### Finding the right biaxial strain in the (0001) plane for a chosen mean nearest-neighbour distance in B2PN (P3m1)

The goal is a mean nearest-neighbour distance of 1.7054 Å for B2PN (P3m1), give or take 0.0009 Å. The question is what biaxial strain in the (0001) plane gets there. We use PET-OMat-S calculations in UPET 0.3.1 to find out. Runs were possible at a fixed set of settings only. These were -1.5, -0.75, 0, +0.75 and +1.5 %.

At 0 %, the calculation gives 1.6999 Å. The current value is too low. Here the physics helps, since stretching a crystal usually moves its atoms apart. The next setting is therefore +1.5 %. It gives 1.7096 Å. A straight line through the last two runs hits the target at about +0.85 %. The nearest available setting is +0.75 %. It gives 1.7048 Å. The target is reached, and the search ends after three runs.